A target volume per atom among crystals of space group I4/mmm

This search covers 10 crystals of space group I4/mmm. The target is a volume per atom of 26.1 Å³, within 0.6 Å³. MACE-MPA-0 calculations in MACE 0.3.16 are run for one candidate at a time.

The table below lists the mean atomic mass of each candidate, which is already known.

```
candidate	mean atomic mass (u)
Ba3Bi2O6	84
BaSrZrSnO6	53
LaOs2Si2	115
MoAs2	82
Zr3NbN4	53
Ga2BC2	35
InPb4Te5	158
Ba4TiRuSn2O12	56
Zr3Ti2O10	35
ZrHfTi2N4	53
```

Among crystals of space group I4/mmm, a higher mean atomic mass mostly goes with a larger volume per atom. The search uses this rule to choose the next candidate. The first candidate is MoAs2. Its volume per atom comes out as 16.0 Å³. This is too low. A crystal with a higher mean atomic mass is next: LaOs2Si2, with 115 u. It gives 18.2 Å³. The value is below the target. The next candidate needs a higher mean atomic mass. InPb4Te5 has 158 u and gives 34.7 Å³. The search does not find the wanted crystal. Its mean atomic mass is expected between 115 u and 158 u, according to the results and the guiding rule. No untried candidate has a mean atomic mass in that interval. The best result so far belongs to LaOs2Si2, with 18.2 Å³. This conclusion rests on three runs in total.